Task: find the biaxial strain in the (001) plane at which the in-plane stress of Ge3SnTe3Se (Cm) reaches 1.496 GPa, within 0.200 GPa. Calculations use PBE in GPAW 26.7.0. The calculations cover -2, -1, +1 and +2 %. No other settings are available.

First run, at +1 %: 0.844 GPa.

The value so far is too low. Since more stretching needs more tensile stress, the next setting is +2 %. It gives 1.521 GPa.

The result is close enough to 1.496 GPa. The search ends here, after two runs.